We search for the share of Se replaced by S that sets the volume per atom of HfSe2 (CdI2 type) to 22.18 Å³ within 0.10 Å³. Each run uses PBE+D3(BJ) in the unnamed code. Calculations are available only at 0, 16.7, 50, 83.3 and 100 %.

We begin with 50 %, which gives 23.10 Å³.

The result lies above the target. A second run at 83.3 % is needed to find the direction. It yields 22.16 Å³.

With this result inside the tolerance, the search stops.

Interpolating the runs, we estimate that 82.6 % would give exactly 22.18 Å³.